The task is to find, among 15 crystals of two elements, one with a minimum direct gap of 7.6 eV, within 0.2 eV. Candidates are calculated one by one with HSE06+D3(BJ) in VASP. All structures come from an earlier relaxation with PBEsol.

The following table gives the mean atomic mass, known in advance, for all candidates:

| candidate | structure | mean atomic mass (u) |
|---|---|---|
| Mg2Si | antifluorite | 26 |
| CdO | wurtzite | 64 |
| AlAs | wurtzite | 51 |
| SiC | wurtzite | 20 |
| Al4C3 | R-3m | 21 |
| GeO2 | rutile | 35 |
| MgSe | wurtzite | 52 |
| SiSn | zinc blende | 73 |
| ZnSe | P6_3mc | 72 |
| SiO2 | P6_222 | 20 |
| SnO2 | P3_121 | 50 |
| InAs | wurtzite | 95 |
| MgTe | zinc blende | 76 |
| SnO2 | rutile | 50 |
| Mg3As2 | Pn-3m | 45 |

Among crystals of two elements, those with a higher mean atomic mass mostly have a smaller minimum direct gap. We use this trend to choose the next candidate.

The first candidate is SnO2 (P3_121). Its minimum direct gap comes out at 3.4 eV. The value falls short. A lower mean atomic mass should help, so SiO2 (20 u) is next. It gives 7.6 eV. Its result meets the target of 7.6 eV. This crystal is the answer.